### Pressure needed for ZnSnO3 (C2/m) to reach a target lattice parameter b

The objective was a lattice parameter b of 3.2186 Å (tolerance 0.0010 Å) for ZnSnO3 (C2/m), adjusted through the pressure. Runs were done in UPET with PET-MAD-S 1.6. The calculations could be set up at 0, 1.5, 3 and 6 GPa and at no other settings.

At 0 GPa, the initial run yielded 3.2330 Å. Because pressure usually shortens the lattice parameters, and because the value so far was too high, the search continued with 3 GPa. This run gave 3.2182 Å.

The result met the target of 3.2186 Å within the tolerance, so no further runs were made. By interpolating between the runs, 3.2186 Å itself corresponded to roughly 2.92 GPa.